The question is at which share of Ge replaced by Zr the static permittivity of SiGeO4 (P2) reaches 5.79, within 0.05. We answer it with PBEsol calculations in the unnamed plane-wave code. The settings we can actually compute are 0, 33.3, 66.7 and 100 %, and no others.

We start at 66.7 % and get 6.34.

Too high, and with a single point the direction is unclear. A second run at 33.3 % gives 5.77.

That is within the tolerance, so the search stops here.

Between the runs, a setting of about 34.5 % would hit 5.79 exactly.